One at a time, 8 crystals of space group P-6m2 that contain nitrogen are examined with r2SCAN+D3(BJ)+SOC in the unnamed plane-wave code to find a crystal whose density comes to 2.423 g/cm³, within 0.300 g/cm³. The mean atomic mass is already known for each candidate and is listed in the following table.

| candidate | mean atomic mass (u) |
|---|---|
| AlBAsN | 31.7 |
| TiMoN2 | 43.0 |
| AlBSbN | 43.4 |
| HfMoN2 | 75.6 |
| AlBPN | 20.7 |
| TaNb7N8 | 59.0 |
| Ta7NbN8 | 92.0 |
| ZrMoN2 | 53.8 |

For crystals of space group P-6m2 that contain nitrogen, earlier work suggests a general tendency: where the mean atomic mass is higher, the density is mostly higher as well. The search makes use of this.

1. For HfMoN2, the first crystal examined, the result is 11.778 g/cm³.
2. The last result lies above the target, which points to a crystal with a lower mean atomic mass. AlBPN, at 20.7 u, produces 2.329 g/cm³.

With this value close to 2.423 g/cm³, the search has found its crystal after two runs.